This search covers 9 crystals of space group P4/mmm. The target is a transverse speed of sound of 1.60 km/s, within 0.07 km/s. PET-OMAD-S calculations in UPET are run for one candidate at a time. Earlier calculations give the mean nearest-neighbour distance for every candidate. The following table lists them.

```
candidate	mean nearest-neighbour distance (Å)
CsRbI2	3.74
TiIn	2.96
Ti2Al2RhRu3	2.57
NaSc2HgTe4	2.98
GaPt6As	2.75
Cs2GaTlCl6	2.79
HfSF2	2.15
CdPtTeSe	2.78
YScS2	2.66
```

The choice of candidates follows a trend seen in earlier results for crystals of space group P4/mmm. In these, a larger mean nearest-neighbour distance usually comes with a lower transverse speed of sound.

1. First, CdPtTeSe is calculated. The result is 1.69 km/s.
2. The value is above the target. The next candidate needs a larger mean nearest-neighbour distance. Cs2GaTlCl6 has 2.79 Å and gives 1.61 km/s.

The tolerance is met by this crystal. The search took two runs in total.